# Pressure needed to reach a target density for CaTi2Pb2 (P4/nmm)

Goal: find the pressure at which CaTi2Pb2 (P4/nmm) has a density of 7.7 g/cm³ within 0.1 g/cm³, using PBEsol calculations in VASP 6.6.1. At settings other than 0, 2, 4 and 8 GPa, no runs can be done.

With 0 GPa as the starting point, the value is 7.3 g/cm³.

It is known that pressure raises the density. With the current value too low, that points to 4 GPa, and the run there gives 7.7 g/cm³. The target of 7.7 g/cm³ is met within the tolerance, and the search is complete after two runs.